Calculations with EAM in LAMMPS were used to find the thickness of a film with (110) faces that brought the mean nearest-neighbour distance of CuAu (P4/mmm) to 2.6776 Å, within 0.0030 Å. Runs were possible only at 4, 8, 12 and 16 Å.

The first run, at 8 Å, gave 2.6539 Å. Since the value was too low and one run gave no direction, the next run was placed at 4 Å. Result: 2.6176 Å. The change went away from the target. Reversed to 12 Å, which gave 2.6686 Å. The change went toward the target but did not reach it. A run further on, at 16 Å, gave 2.6784 Å. The result lay within the tolerance, so the search stopped there.